The question is at which biaxial strain in the (001) plane the volume per atom of Si2GeSn (Pmm2) reaches 25.089 Å³, within 0.030 Å³. Calculations with rev-vdW-DF2 in CP2K 2026.2 are used to answer it. The accessible settings are limited to 0, +0.75, +1.5 and +2.25 %.

At 0 %, the first calculation gives 24.848 Å³. So far the value is too low. The relevant fact is that stretching a crystal usually gives it more volume. Accordingly, +1.5 % is tried next. Its result is 25.304 Å³. Drawing a straight line through the two latest points places the target near +0.79 %. The run is made at +0.75 %, the nearest available setting, and gives 25.079 Å³. With this value the target is reached within the tolerance. The search is complete.

The complete sequence of runs is given in the table that follows.

\begin{tabular}{lr}
\hline
strain (\%) & volume per atom (Å³) \\
\hline
0 & 24.848 \\
1.5 & 25.304 \\
0.75 & 25.079 \\
\hline
\end{tabular}